**Search among films that contain antimony for a target electron affinity**

We look for a crystal among 12 films that contain antimony with an electron affinity of 3.6 eV, to within 0.1 eV. Each run covers one candidate, with LDA in SIESTA 5.4.2. Before these calculations, all structures had been relaxed with PBE. Known band gap of the candidates, from earlier calculations:

| candidate | crystal structure | film | band gap (eV) |
|---|---|---|---|
| Al4GaSb5(11-20) | R3m | 8.8 Å | 0.769 |
| Bi2Sb2Te5Se(010) | Cm | 6.4 Å | 0.409 |
| BaMg2Sb2(10-11) | P-3m1 | 14.9 Å | 0.943 |
| Ga3InSb4(11-20) | R3m | 6.7 Å | 0.160 |
| Al2Ga3Sb2As3(100) | I-4m2 | 8.4 Å | 0.717 |
| Ga5SbAs2P2(11-20) | R3m | 6.1 Å | 0.339 |
| AlIn2SbAs2(100) | Imm2 | 6.5 Å | 0.331 |
| Al6SbAs4P(010) | Cm | 18.4 Å | 0.800 |
| Ga3SbAs2(010) | Imm2 | 18.8 Å | 0.298 |
| AlGaInSb3(11-20) | P3m1 | 9.0 Å | 0.769 |
| Al3Ga2Sb4As(100) | Imm2 | 8.7 Å | 0.612 |
| AuGe2SbTe5(11-20) | P3m1 | 4.2 Å | 0.264 |

In earlier results for films that contain antimony, the electron affinity is mostly smaller where the band gap is larger. This is used to pick candidates. Run 1, AlGaInSb3(11-20): 4.0 eV. Too high. We move to a larger band gap and take BaMg2Sb2(10-11) (0.943 eV), which gives 3.6 eV. That matches the target of 3.6 eV, so this crystal is the one sought. The search ends after two runs.